Calculations with G0W0@PBE in VASP 6.6.1 are used to find the pressure at which GaN (wurtzite) has a minimum direct gap of 3.44 eV, within 0.02 eV. Before these calculations, all structures had been relaxed with PBEsol. Only the settings 0, 3, 6, 9 and 12 GPa are supported for runs.

The search starts at 0 GPa, where the result is 3.12 eV. With the first run at an end of the range and its value too low, only one direction is left to explore. The workflow continues with 6 GPa: 3.31 eV. The linear estimate from the last two runs is about 10.1 GPa. The run at 9 GPa, the closest available setting, gives 3.43 eV. This is within the tolerance of the target, and the search ends after three runs.